We want the biaxial strain in the (001) plane at which the Fermi velocity of Ir (fcc) comes to 7.79 ×10⁵ m/s, give or take 0.04 ×10⁵ m/s. Calculations with PBEsol in VASP should tell us. Keep in mind that the calculations can only be done at -3, -1.5, 0, +1.5 and +3 %.

Starting point: 0 %, which gives 8.02 ×10⁵ m/s. That is too high, and one run does not show which way to move, so the second run goes at +1.5 %. It gives 7.77 ×10⁵ m/s. The search ends here, since this is within the tolerance. Total: two runs. An interpolation between the runs gives about +1.38 % as the setting for exactly 7.79 ×10⁵ m/s.